The surface energy of 11 films that contain selenium is calculated one candidate at a time, with Stillinger-Weber in LAMMPS, until one reaches 0.79 J/m² within 0.01 J/m². Values of the mean nearest-neighbour distance, taken from earlier calculations, are listed for all candidates.

| candidate | crystal structure | film | mean nearest-neighbour distance (Å) |
|---|---|---|---|
| Zn2HgSeS2(100) | Imm2 | 7.9 Å | 2.408 |
| Zn2Cd3Se3S2(010) | Cm | 8.3 Å | 2.449 |
| Zn5SeS4(11-20) | R3m | 7.8 Å | 2.353 |
| ZnCd4Se3S2(100) | Imm2 | 8.3 Å | 2.495 |
| Zn2CdSeS2(100) | I-4m2 | 9.9 Å | 2.409 |
| Zn4CdTeSe4(11-20) | R3m | 8.2 Å | 2.495 |
| Cd2HgSeS2(010) | Cm | 8.3 Å | 2.545 |
| Cd4TeSeS2(010) | Cm | 10.7 Å | 2.578 |
| CdSe(110) | zinc blende | 10.9 Å | 2.620 |
| Cd2TeSe(010) | Pmn2_1 | 8.9 Å | 2.668 |
| Zn5Te2Se2S(11-20) | R3m | 8.3 Å | 2.466 |

Earlier results for films that contain selenium show that a larger mean nearest-neighbour distance mostly goes with a lower surface energy. This guides the choice of candidates.

The first candidate is Zn2Cd3Se3S2(010), with a surface energy of 0.89 J/m². Too high. Next is a crystal with a larger mean nearest-neighbour distance: Cd2HgSeS2(010), at 2.545 Å. It gives 0.78 J/m². This is within the tolerance, and the search stops at this crystal after two runs.